Search over biaxial strain in the (001) plane for a target density in Si3Ge5 (Cm)

At which biaxial strain in the (001) plane does the density of Si3Ge5 (Cm) come to 4.259 g/cm³, to within 0.006 g/cm³? Calculations with Tersoff in LAMMPS are used to answer this. Calculations are available only at the following settings: 0, +0.5, +1 and +1.5 %.

The initial setting is 0 %, and the corresponding result is 4.299 g/cm³. So far the result is too high. It is known that stretching a crystal usually lowers its density. The search therefore moves to +1 %, which yields 4.240 g/cm³. From the last two runs, a linear estimate puts the target at about +0.68 %. Of the settings available, +0.5 % lies closest, and there the result is 4.269 g/cm³. Between the neighbouring settings +0.5 % and +1 % the result passes the target of 4.259 g/cm³, but neither setting comes within the tolerance. The setting +0.5 % gives the closest value, 4.269 g/cm³. Interpolating linearly, the target would be reached at roughly +0.67 %.